At which biaxial strain in its plane does the minimum direct gap of Mo3Se5S (single layer) come to 1.556 eV, within 0.010 eV? I tried to answer this with PW91 calculations in Quantum ESPRESSO. I could only run the calculations at -0.75, 0, +0.75 and +1.5 %, so the answer has to come from those settings.

The first calculation, at 0 %, comes out at 1.478 eV. The value is below the target. With only one point I cannot yet tell the direction, so my second run is at +0.75 %, giving 1.407 eV. By a straight line through the last two points, the target should lie around −0.82 %. At −0.75 %, the nearest setting, the result is 1.554 eV. That result lies within the tolerance, so three runs were all it took.